The minimum direct gap of films that contain aluminium: a search for a set value

Which of 12 films that contain aluminium has a minimum direct gap of 3.4 eV, within 0.1 eV? We calculate the minimum direct gap for one candidate at a time, with PBEsol in Quantum ESPRESSO. For each candidate, earlier calculations provide the mean nearest-neighbour distance. The following table collects them.

| candidate | crystal structure | film | mean nearest-neighbour distance (Å) |
|---|---|---|---|
| AlGa4As5(11-20) | R3m | 6.0 Å | 2.44 |
| Y2ScAlO6(11-20) | R-3 | 10.9 Å | 1.97 |
| AlGa2N3(010) | Imm2 | 4.7 Å | 1.86 |
| Sc3AlInN5(010) | Imm2 | 4.5 Å | 2.13 |
| AlIn2SbP2(010) | Imm2 | 4.2 Å | 2.46 |
| AlN(001) | rock salt | 18.2 Å | 2.02 |
| Al4SbAs3(10-10) | – | 14 Å, Sb at the surface | 2.47 |
| AlP(110) | zinc blende | 9.7 Å | 2.34 |
| TaAlO4(010) | Pbcn | 11.3 Å | 1.84 |
| AlInP2(11-20) | R3m | 4.0 Å | 2.35 |
| AlGa5N6(10-10) | P31m | 4.8 Å | 1.86 |
| CaLaAlO4(100) | I4mm | 5.6 Å | 2.01 |

The mean nearest-neighbour distance helps us here. In earlier results for films that contain aluminium, crystals with a larger mean nearest-neighbour distance mostly had a smaller minimum direct gap.

We start with AlGa4As5(11-20). The result is 0.5 eV.

This lies below the target. So we move to a smaller mean nearest-neighbour distance. TaAlO4(010) has 1.84 Å and gives 3.4 eV.

The result is close enough to 3.4 eV, and the search stops here.